For CaCO3 (R-3c), the pressure is varied until the lattice parameter c equals 16.031 Å within 0.050 Å. Each run is an r2SCAN calculation in VASP 6.6.1. The accessible settings are limited to 0, 2.5, 5 and 7.5 GPa.

The search starts at 0 GPa, which gives 16.958 Å.

Value so far: too high. Known behaviour: pressure usually shortens the lattice parameters. Next setting: 5 GPa, result 16.307 Å.

The last two runs, joined by a straight line, give an estimate of about 7.1 GPa. The next run is at 7.5 GPa, the nearest setting available, and gives 16.007 Å.

This is within tolerance of the target, and the search ends.